Finding the biaxial strain in the (001) plane that gives GaP (zinc blende) the wanted minimum direct gap

We want to find the biaxial strain in the (001) plane that brings the minimum direct gap of GaP (zinc blende) to 1.86 eV, within 0.04 eV. The minimum direct gap is calculated with SCAN, using VASP. Calculations can be run only at the following settings: -2.4, -1.2, 0, +1.2 and +2.4 %.

Starting at 0 %, the calculation gives 2.18 eV. The result is too high. To see which way to move, a second run is made at -2.4 %, giving 2.34 eV.

The direction was wrong. A run on the other side, at +1.2 %, gives 1.97 eV. The straight line through the last two points crosses the target at about +2.3 %. Running at +2.4 %, the closest available setting, gives 1.77 eV. No available setting meets the tolerance. The target of 1.86 eV lies between the results for the neighbouring settings +1.2 % and +2.4 %, but neither result is close enough. The nearer one is +2.4 %, at 1.77 eV. A straight line between the two results reaches 1.86 eV at about +1.9 %.